The aim is the biaxial strain in the (001) plane giving YNiBi (half-Heusler) a volume per atom of 22.658 Å³, within 0.100 Å³, found by PBE calculations in GPAW 26.7.0. Results are available solely for -3, -1.5, 0, +1.5 and +3 %.

At -3 % the result is 21.701 Å³.

The result is too low, and because stretching a crystal usually gives it more volume, the correction points toward -1.5 %. The run there gives 22.196 Å³.

A linear estimate places the target at about -0.1 %. The run at the nearest setting, 0 %, yields 22.708 Å³.

The result matches the target of 22.658 Å³ within the tolerance, so the search ends after three runs.